At which share of Te replaced by Se does the bulk modulus of AgInTe2 (I-42d) hit 54 GPa, within 1 GPa? We find out by running PBEsol calculations in VASP. The settings available for runs are 0, 25, 50, 75 and 100 %, and only those.

Our first run is at 0 %. It comes out at 44 GPa. Too low at the very first setting, which was already at the edge of the range. So the search can only continue on one side, and 25 % is the next stop. It returns 46 GPa. We are heading the right way, just not far enough yet. At 75 % the result is 51 GPa. That moved toward the target but fell short, so we push on to 100 % and get 54 GPa. The search ends here, since this is within the tolerance. Total: four runs.